Using UPET 0.3.1 with PET-OMAD-S, the surface energy is calculated for one of 13 films with (11-20) faces after another, until one comes within 0.10 J/m² of 3.08 J/m². From earlier calculations, the candidates have the following values of mean nearest-neighbour distance.

| candidate | crystal structure | film | mean nearest-neighbour distance (Å) |
|---|---|---|---|
| ZnCd4Te5(11-20) | R3m | 9.1 Å | 2.718 |
| CaZn2P2(11-20) | P-3m1 | 8.0 Å | 2.461 |
| TaNbC(11-20) | P3m1 | 7.8 Å | 2.114 |
| ScNbC2(11-20) | R-3m | 6.3 Å | 2.078 |
| In2CN(11-20) | R-3m | 6.7 Å | 2.263 |
| Al4SbP3(11-20) | R3m | 9.9 Å | 2.381 |
| Nb2C(11-20) | CdI2 type | 7.8 Å | 2.111 |
| Ga3SbP2(11-20) | P3m1 | 6.0 Å | 2.389 |
| ZnIn4P4S(11-20) | R3m | 4.1 Å | 2.417 |
| Si3C(11-20) | R3m | 5.1 Å | 1.981 |
| TaP(11-20) | WC type | 11.5 Å | 2.492 |
| LiCuBrCl(11-20) | P3m1 | 7.8 Å | 2.298 |
| Sn2TeSe(11-20) | R-3m | 8.6 Å | 2.827 |

The choice here is guided by earlier results for films with (11-20) faces, where a larger mean nearest-neighbour distance has mostly come with a lower surface energy.

Starting with ZnCd4Te5(11-20), the calculation gives 0.25 J/m².

The value falls short, so the search turns to Nb2C(11-20), whose mean nearest-neighbour distance is smaller at 2.111 Å. Its result is 3.05 J/m².

This is the crystal that was being looked for, so the search ends here.